### Screening crystals that contain silver for a target elastic constant C33

The task is to find a crystal with an elastic constant C33 of 244.1 GPa among 12 crystals that contain silver. A result within 9.0 GPa counts. We run PBEsol in VASP 6.6.1, one candidate at a time. The table below lists the volume per atom for each candidate. These values come from earlier calculations.

| candidate | structure | volume per atom (Å³) |
|---|---|---|
| ScAg4 | I4/m | 17.2 |
| Cs3AgO | P6_3/mmc | 38.6 |
| ScAgO2 | R-3m | 13.6 |
| CrAgS2 | P-3m1 | 16.4 |
| Ca3Ag3As2P | P-62m | 20.2 |
| Ag2HgI4 | P-42m | 36.2 |
| AlAgS2 | I-42d | 20.7 |
| GaAgHg2Se4 | I-42m | 26.6 |
| NaAgCl2 | R3m | 27.1 |
| Ag2ClF | P4/mmm | 17.3 |
| NiAg2Rh | P4/mmm | 14.3 |
| AgAuI2 | R3m | 32.9 |

Here a rule from crystals that contain silver helps. As the volume per atom goes up, the elastic constant C33 mostly goes down in these crystals. We choose accordingly.

The first candidate is ScAgO2. Its elastic constant C33 comes out at 356.1 GPa. Above the target, so the next candidate should have a larger volume per atom. GaAgHg2Se4, at 26.6 Å³, gives 66.0 GPa. A linear estimate gives a volume per atom of about 18.6 Å³. We choose Ag2ClF, whose volume per atom of 17.3 Å³ is the closest remaining. The calculation gives 120.6 GPa. Since the value is too low, a crystal with a smaller volume per atom is chosen next. This is NiAg2Rh, with 14.3 Å³, and it gives 203.8 GPa. So far, nothing fits. Our rule, applied to the results, narrows the volume per atom to the range from 13.6 Å³ to 14.3 Å³. We have no untried crystal in that range. The best we found was NiAg2Rh, at 203.8 GPa.